**La2Te2S (R-3m) and biaxial strain in the (0001) plane: a step-by-step search for a wanted effective electron mass**

Our question is at what biaxial strain in the (0001) plane the effective electron mass of La2Te2S (R-3m) reaches 0.58 mₑ, allowing a tolerance of 0.01 mₑ. To answer it, we run calculations with r2SCAN+D3(BJ) in VASP. Only -3, -1.5, 0, +1.5 and +3 % are available as settings for the runs, and any answer must be chosen from among them.

At -1.5 %, the starting point of the search, the result is 0.52 mₑ. This is too low, but from a single run we cannot yet tell which way to go, so we make a second run at +1.5 %. It gives 0.65 mₑ.

If we draw a straight line through the two most recent results, it meets the target near -0.1 %. We therefore run at 0 %, the closest available setting, and get 0.58 mₑ. That result is close enough to the target, 0.58 mₑ, and the search ends after three runs.

For reference, here are all of these runs again, in the order they were made.

| strain (%) | electron mass (mₑ) |
|---|---|
| -1.5 | 0.52 |
| 1.5 | 0.65 |
| 0 | 0.58 |